### The strain along [0001] under uniaxial stress at which SnP3 (R-3m) reaches a desired maximum zone-centre phonon frequency without LO shift

This search asks which strain along [0001] under uniaxial stress gives SnP3 (R-3m) a maximum zone-centre phonon frequency without LO shift of 400.99 cm⁻¹, to within 0.50 cm⁻¹. Each step is a PBE calculation in the unnamed plane-wave code. We can compute the crystal only at 0, +1.5, +3 and +4.5 %.

A first calculation at 0 % yields 390.64 cm⁻¹. The search starts at an extreme setting, and the value there is too low. That leaves only one direction to go. Setting +3 % comes next and yields 396.92 cm⁻¹.

A linear estimate places the target around +4.9 %. We take the nearest setting, +4.5 %, and obtain 400.99 cm⁻¹. This result lies close enough to the target of 400.99 cm⁻¹, and the search ends after three runs.

Every run mentioned so far appears in the table below, listed in the order it took place.

| strain (%) | max. phonon at Γ, no LO shift (cm⁻¹) |
|---|---|
| 0 | 390.64 |
| 3 | 396.92 |
| 4.5 | 400.99 |